Runs with LDA in CP2K determine at which pressure the volume per atom of SiGeSn2 (P-4m2) comes to 24.94 Å³, within 0.10 Å³. The available settings are limited to 0, 1.5, 3, 4.5 and 6 GPa.

The search starts at 0 GPa, with a result of 26.52 Å³. The current value is too high. It is known that pressure lowers the volume per atom. The next setting is therefore 1.5 GPa, giving 25.92 Å³. Taking the last two runs as a straight line, the target falls at about 4.0 GPa. The closest setting available, 4.5 GPa, yields 24.89 Å³. This is within the tolerance. The search is complete after three runs.